Finding the strain along [010] under uniaxial stress that sets the uniaxial stress of CsBa (C2/m)

For CsBa (C2/m), the strain along [010] under uniaxial stress is adjusted until the uniaxial stress comes to 0.022 GPa, within 0.004 GPa. The uniaxial stress is calculated with PBEsol in GPAW. Runs are available only at -1, -0.5, +0.5 and +1 %.

The first setting is +1 %. It gives 0.044 GPa.

So far the result is too high. Because more stretching needs more tensile stress, the search moved to +0.5 %. That run gave 0.023 GPa. This value lies close enough to the target of 0.022 GPa. The search is complete.